Target density of Zn4TeSe3 (Amm2) and the corresponding share of Se replaced by S

Calculations with PBEsol in VASP were used to find the share of Se replaced by S at which Zn4TeSe3 (Amm2) attains a density of 5.004 g/cm³, within 0.040 g/cm³. Runs are restricted to the settings 0, 33.3, 66.7 and 100 %.

The calculation at 0 %, the first of the series, gave 5.467 g/cm³. Since the first run, at the outermost setting, gave too high a value, only one direction was left open. Accordingly, 66.7 % was examined next, and 5.003 g/cm³ was obtained. As this falls within the tolerance, no further settings were examined. By interpolation between the runs, a value of exactly 5.004 g/cm³ would be reached at about 66.6 %.